Sought: a crystal, out of 11 films that contain antimony, whose electron affinity is within 0.040 eV of 3.913 eV. Method: r2SCAN. Program: the unnamed code. One candidate per run.

Values of the band gap from earlier calculations are given for each candidate in the table below.

| candidate | crystal structure | film | band gap (eV) |
|---|---|---|---|
| AgSbSe(010) | Pnma | 4.3 Å | 0.52 |
| CaMg2Sb2(10-11) | P-3m1 | 14.2 Å | 1.21 |
| Ga3InSb2As2(11-20) | P3m1 | 6.4 Å | 0.66 |
| Ga3Sb2P(010) | Imm2 | 18.7 Å | 0.52 |
| AlGa2SbAs2(11-20) | P3m1 | 4.1 Å | 1.81 |
| Al4SbAsP2(11-20) | R3m | 10.1 Å | 0.73 |
| GaIn4Sb5(100) | I-4m2 | 9.3 Å | 0.76 |
| PaSb2(100) | P4/nmm | 8.6 Å | 0.24 |
| GaSb(11-20) | wurtzite | 12.8 Å | 0.93 |
| RbGaSbH(11-20) | P3m1 | 4.4 Å | 1.43 |
| Zn7Al7Sb2P5S7(11-20) | – | 13 Å, Sb at the surface | 1.91 |

The selection uses a trend seen in earlier results for films that contain antimony: a larger band gap mostly comes with a smaller electron affinity. Ga3InSb2As2(11-20) is taken first. Result: 4.517 eV. Too high. Moving to a larger band gap, CaMg2Sb2(10-11) (1.21 eV) is calculated next and gives 3.935 eV. This meets the target within the tolerance, and the search among the crystals ends here.